At which biaxial strain in the (110) plane does the mean nearest-neighbour distance of ScN (rock salt) reach 2.2229 Å, within 0.0010 Å? We answer this with calculations using LDA in Quantum ESPRESSO. One practical point before we go on: calculations can be done only at -0.75, 0, +0.75 and +1.5 %.

For a start, we try 0 %, which gives 2.2134 Å. The value so far is too low. Since stretching a crystal usually moves its atoms apart, the next run uses +0.75 %, and it gives 2.2179 Å.

The linear estimate from the last two runs is about +1.58 %. The closest setting we can use is +1.5 %, which gives 2.2226 Å. Good, that lies within the tolerance of the target value. The search ends here.